At which share of Se replaced by S does the mean nearest-neighbour distance of CdHgTeSe (R3m) come to 2.6713 Å, within 0.0040 Å? Calculations with Stillinger-Weber in LAMMPS 22 Jul 2025 answer this. Only the settings 0, 33.3, 66.7 and 100 % are available for this search.

A first run at 33.3 % returns 2.6309 Å.

The value is too low, and a single run gives no direction, so the next run uses 66.7 %. It yields 2.6151 Å.

The last step went the wrong way, so the next run lies on the other side, at 0 %. It gives 2.6717 Å.

This lies within the tolerance, so the search stops here.

Exactly 2.6713 Å would follow at about 0.3 %, by interpolation between the runs.